The question is at which share of S replaced by Se the band gap of SnS2 (CdI2 type) comes to 1.73 eV, within 0.04 eV. It was answered by calculations with r2SCAN+D3(BJ) using the unnamed code. Results can be obtained at 0, 12.5, 50, 87.5 and 100 %, and at no other settings.

A first run was made at 50 % and gave 1.10 eV. As the value was too low and the direction of change was not yet known, a second run was made at 100 %. It gave 0.92 eV. The change moved away from the target. A run at 12.5 %, on the opposite side, gave 1.63 eV. A straight line through the last two runs reaches the target at about 0 %. The nearest available setting, 0 %, gave 1.75 eV. As this falls within the tolerance, no further settings were examined.